**Setting the density of CaS (rock salt) by biaxial strain in the (111) plane**

At what biaxial strain in the (111) plane does the density of CaS (rock salt) reach 2.63 g/cm³, within 0.01 g/cm³? Calculations with PBEsol in Quantum ESPRESSO answer this. The choice of setting is limited to -1.6, -0.8, 0, +0.8 and +1.6 %.

A first calculation at -1.6 % gives 2.74 g/cm³. So far the result is too high. We know that stretching a crystal usually lowers its density. That points to -0.8 %, which gives 2.71 g/cm³. By a linear estimate, the target lies at about +1.33 %. The closest available setting is +1.6 %, and it gives 2.63 g/cm³. That is within the tolerance, so no further run is needed. Total: three runs.

The following table gathers the runs above in the order made.

| strain (%) | density (g/cm³) |
|---|---|
| -1.6 | 2.74 |
| -0.8 | 2.71 |
| 1.6 | 2.63 |